Using VASP and LDA, a series of runs was performed on SiGeN2O (P2_1) to locate the thickness of a film with (100) faces at which its electron affinity equals 4.32 eV within 0.02 eV. The available settings are limited to 4.8, 9.5, 14.3 and 19.1 Å.

The value obtained at 14.3 Å, the starting point, is 3.90 eV. This is below the target. Since a single run does not show which direction to take, a second run is made at 19.1 Å, giving 3.87 eV.

The last step went in the wrong direction, so the next run is made on the other side, at 9.5 Å, giving 4.00 eV. The last step went in the right direction but not far enough, so the next run is at 4.8 Å, which gives 4.33 eV. This agrees with the target of 4.32 eV within the tolerance, and the search ends after four runs.